Let's find the share of Al replaced by In at which the density of AlSiCN (P3m1) hits 4.9 g/cm³, within 0.1 g/cm³. We use MACE 0.3.16 with MACE-MPA-0+D3(BJ) for each run. The list of possible settings is short: 0, 33.3, 66.7 and 100 %. Nothing outside that list can be run.

At 33.3 %, our first calculation comes out at 4.2 g/cm³. That is too low, and from one run we can't tell which way to go. So we try 66.7 % as well, which gives 4.9 g/cm³. That falls within the tolerance, so we are done.